Among 10 crystals that contain sulfur, one is wanted with a minimum direct gap of 1.50 eV, give or take 0.04 eV. The minimum direct gap comes from revPBE+D3 calculations in GPAW 26.7.0, run for one candidate at a time. To guide the choice, the mean atomic mass is known for all candidates:

| candidate | mean atomic mass (u) |
|---|---|
| Zn2SeS (P3m1) | 60.45 |
| GaSBr (Pmmn) | 60.56 |
| Zn4SeS3 (P3m1) | 54.58 |
| AgAsS2 (R-3m) | 61.73 |
| Cd2TeS (P3m1) | 96.12 |
| Ga2SeS (P6_3mc) | 62.62 |
| Cd4SeS3 (P3m1) | 78.10 |
| In2S3 (R-3c) | 65.16 |
| AgBiS2 (R-3m) | 95.24 |
| ZnS (wurtzite) | 48.72 |

Among crystals that contain sulfur, a higher mean atomic mass has mostly gone with a smaller minimum direct gap in earlier results. That is a useful guide for picking the next candidate.

First up is In2S3, with a result of 0.72 eV. The value falls short, so the search turns to ZnS, whose mean atomic mass is lower at 48.72 u. Its result is 2.41 eV. A linear estimate from the last two results points to a mean atomic mass of about 57.57 u. Zn2SeS, at 60.45 u, is the nearest of those left, and its result is 1.72 eV. The last two results, joined by a straight line, suggest a mean atomic mass of about 64.19 u. Next is therefore Ga2SeS, at 62.62 u, the nearest remaining candidate, giving 1.01 eV. Too low. Moving to a lower mean atomic mass, the next choice is GaSBr (60.56 u), which yields 1.48 eV. This crystal is within the tolerance, and the search is complete.